For AuI (P4_2/ncm), the task is to tune the biaxial strain in the (001) plane until the mean nearest-neighbour distance is 2.6188 Å to within 0.0010 Å. The calculations were done with PBE+D3(BJ) in VASP 6.6.1. We can only run at 0, +1.5, +3 and +4.5 %, which means the closest match among those is the best we can report.

At 0 %, the first calculation comes out at 2.6372 Å. Since the first run used an extreme setting and its value was too high, the search can only move one way from there. The next run, with +1.5 %, gave 2.6290 Å. A straight-line fit to the last two runs points to about +3.4 %. The nearest setting is +3 %, with a result of 2.6213 Å. That moved the right way but not far enough, so the next run is further on, at +4.5 %. It gives 2.6144 Å. That's where the search stops, with no setting inside the tolerance. The target, 2.6188 Å, lies between what +3 % and +4.5 % give, and those two are neighbours. +3 % is the closer of the pair at 2.6213 Å, and linear interpolation puts the crossing near +3.5 %.